For MgO (rock salt), the aim is a maximum zone-centre phonon frequency without LO shift of 422 cm⁻¹, within 4 cm⁻¹, and the quantity to be varied is the biaxial strain in the (001) plane. The calculations were carried out at the PBE level in Quantum ESPRESSO. Calculations are, however, available only at -2.4, -1.6, -0.8 and 0 %, so the answer must be drawn from these settings alone.

A first calculation at −2.4 % produces 448 cm⁻¹.

At the extreme setting tried first, the value came out too high. This leaves only the settings on one side of it, and of these −1.6 % is the next to be tried, yielding 422 cm⁻¹.

As this is within the tolerance of the target, the search is complete, having required two runs in all.